At which isotropic strain does the volume per atom of Ge (diamond) reach 22.8 Å³, within 0.1 Å³? We answer this with calculations using LDA in the unnamed plane-wave code. Runs are available at -3, -2.5, -2, -1.5, -1, -0.5, 0, +0.5, +1, +1.5, +2, +2.5 and +3 % and at no other settings.

A first calculation at -2.5 % yields 20.6 Å³. It helps to recall that a stretched lattice has more volume per atom. With the value too low, this points us toward -0.5 %, which gives 21.9 Å³.

A straight line through the last two runs reaches the target at about +0.88 %. The nearest available setting is +1 %, which gives 22.9 Å³. This lies within the tolerance, so we are done.